**Tuning of PdRuSi (P-62m) toward a target mean nearest-neighbour distance by means of the biaxial strain in the (0001) plane**

The biaxial strain in the (0001) plane at which the mean nearest-neighbour distance of PdRuSi (P-62m) reaches 2.3880 Å, within 0.0030 Å, is determined from calculations with PBEsol in VASP. The settings accessible to the calculations are restricted to -1, 0, +1 and +2 %.

The initial run is performed at 0 % and gives 2.4032 Å.
Because stretching a crystal usually moves its atoms apart, and the current value is too high, the search was moved to −1 %. There, 2.3863 Å was obtained.
This is within the tolerance of the target, 2.3880 Å, and the search was ended after two runs.